I ask at which strain along [1-100] under uniaxial stress the volume per atom of Al4Ga2As3N3 (P3m1) reaches 16.07 Å³, within 0.01 Å³, and answer it with PBEsol calculations in VASP 6.6.1. The available settings are limited to -1.6, -0.8, 0, +0.8 and +1.6 %. No other settings can be run.

Beginning with 0 %, I get 16.18 Å³. With the value too high at this point, I use the fact that stretching a crystal usually gives it more volume. Accordingly I run -0.8 % next, which gives 16.13 Å³. The linear estimate through the last two points is -1.76 %. Taking the nearest available setting, -1.6 %, I obtain 16.07 Å³. The result 16.07 Å³ at -1.6 % lies close enough to 16.07 Å³, and I stop here, having made three runs.